We search 16 crystals that contain carbon for a density of 9.47 g/cm³, within 0.40 g/cm³, running MACE-MPA-0 in MACE on a single candidate at each step. We already know the mean atomic mass of each candidate. The values follow.

| candidate | structure | mean atomic mass (u) |
|---|---|---|
| ZrMoCS | P-6m2 | 57.81 |
| Zr3Hf3C2N2 | R32 | 86.12 |
| Si3C2 | Imm2 | 21.66 |
| Si2C | C2/m | 22.73 |
| Ta3Nb4VC5N3 | Cm | 66.72 |
| Ni3PbC | Pm-3m | 79.06 |
| HfTaC2 | P2/m | 95.87 |
| Ti2SiC | Pmm2 | 33.96 |
| HfTaAl4C5 | R3m | 47.95 |
| Zr6C5N | P-31m | 51.78 |
| Ta2C | P-31m | 124.64 |
| Nb3CN2 | Pmmm | 53.12 |
| HfSi6C7 | R3m | 30.79 |
| NbAlWC | P6_3mc | 78.93 |
| SrNb3C6 | R3m | 43.84 |
| Si6Ge3SnC4 | R3m | 39.51 |

The choice follows a trend in earlier results for crystals that contain carbon: where the mean atomic mass is higher, the density is mostly higher as well.

1. First, we calculate ZrMoCS and obtain 6.87 g/cm³.
2. Since the value is too low, the next choice is NbAlWC, with a higher mean atomic mass of 78.93 u. The calculation returns 9.49 g/cm³.

This result meets the target: NbAlWC gives 9.49 g/cm³, found after two runs.